We want to find the thickness of a film with (100) faces at which Cd3SeS2 (Imm2) has a minimum direct gap of 2.400 eV, to within 0.030 eV. The calculations use HSE06@PBE in GPAW 26.7.0. Before these calculations, the crystal structures were relaxed with a different method, r2SCAN. Keep in mind that the runs are limited to 4.2, 6.3, 8.4 and 10.4 Å.

Our first calculation is at 10.4 Å, and it gives 2.289 eV. We started at the edge of the range and landed too low. From here the search can only go one way, so we try 6.3 Å. This gives 2.519 eV. With the target enclosed by 6.3 Å and 10.4 Å, we pick 8.4 Å from between them and get 2.420 eV. That is within the tolerance, so the search ends here after three runs.